TiTaNbRu3 (Pmm2): pressure required for a given lattice parameter b

Calculations with PBEsol in the unnamed plane-wave code are used to find the pressure at which the lattice parameter b of TiTaNbRu3 (Pmm2) equals 6.069 Å to within 0.002 Å. The available settings are limited to 0, 2, 4 and 8 GPa, and no runs are possible in between.

At 0 GPa, the first calculation yields 6.095 Å.

The result so far is too high, and pressure usually shortens the lattice parameters. On that basis the search continues with 2 GPa, which returns 6.083 Å.

The last two runs, joined by a straight line, point to roughly 4.3 GPa. Run at 4 GPa: 6.070 Å.

That meets the target of 6.069 Å within the set tolerance, so no further runs are needed.